## Finding the biaxial strain in the (001) plane at which HfIr3 (Cu3Au type) reaches a target minimum optical phonon frequency

I looked for the biaxial strain in the (001) plane that brings the minimum optical phonon frequency of HfIr3 (Cu3Au type) to 119 cm⁻¹, within 1 cm⁻¹, using r2SCAN in the unnamed code and trying one setting after another. The settings open to us are -1.2, 0, +1.2 and +2.4 %, and no other values can be run.

At 0 %, the first calculation came out at 132 cm⁻¹. Since the result was too high and one point alone gives no direction, I added a run at +1.2 %, which came out at 126 cm⁻¹. On a straight line through the previous two points the target falls at about +2.6 %. Taking the nearest setting, +2.4 %, gave 119 cm⁻¹. Since this lies within the tolerance, the search was complete after three runs.